Goal: among 8 crystals that contain aluminium, find one whose mean nearest-neighbour distance is 1.94 Å, allowing 0.02 Å either way. We run PET-MAD-S 1.6 in UPET 0.3.1 for one candidate at a time. Known mean atomic mass of the candidates:

```
candidate         mean atomic mass (u)
Al3InCd2Se8 (C2)                 75.17
AlBSbP (Pmm2)                    47.63
ScAlAs2 (P3m1)                   55.45
Sc2AlN3 (P-3m1)                  26.49
Al3InN4 (P-43m)                  31.47
Al2CuAu (P2_1/m)                 78.62
Al6AsN5 (Cm)                     25.57
Al6Cu2Ru (Cmmm)                  43.34
```

To choose among the candidates, we lean on earlier results for crystals that contain aluminium. In those, a higher mean atomic mass mostly came with a larger mean nearest-neighbour distance.

Starting with Al3InCd2Se8, we get 2.45 Å. That is too high, so we pick a crystal with a lower mean atomic mass next: Al3InN4, whose mean atomic mass is 31.47 u. It gives 1.94 Å. This is close enough to the target of 1.94 Å, so the search ends with this crystal after two runs.